Screening crystals that contain zirconium for a target formation energy

Among 13 crystals that contain zirconium, we seek one whose formation energy equals -1.0675 eV/atom within 0.1000 eV/atom, evaluating the candidates one after another with PBE in VASP.

Values of the volume per atom from earlier calculations are available for all candidates and appear in the table that follows.

```
candidate,structure,volume per atom (Å³)
ZrHfPb2S6,Pmm2,26.336
Zr2Hf2N3,R3m,13.618
ZrWTe4,Pc,28.287
ZrHf3N4,Cmmm,11.782
ZrTeH2O6,R-3,9.437
Zr2GeO6,C222,22.700
ZrHf2O6,Immm,10.974
CaZrSi2Ge2,Imm2,20.348
ZrTaAl2,P4/mmm,17.987
ZrRuPb2O6,Pmm2,13.898
ZrWO4F2,Pmmm,16.189
Zr5Si3,P6_3/mcm,19.333
Zr3HfS8,P-4m2,20.725
```

Earlier results for crystals that contain zirconium show that those with a larger volume per atom mostly have a higher formation energy, and this guided the choice of candidates. The first calculation, for ZrWTe4, yields -0.1483 eV/atom. To bring the result down, we choose a crystal with a smaller volume per atom, Zr2GeO6 at 22.700 Å³, which gives -2.6937 eV/atom. A linear estimate from the last two results places the target near a volume per atom of 26.269 Å³, so we take ZrHfPb2S6, the closest remaining candidate at 26.336 Å³, which yields -1.0214 eV/atom. The search thus ends with this crystal as the one that was sought.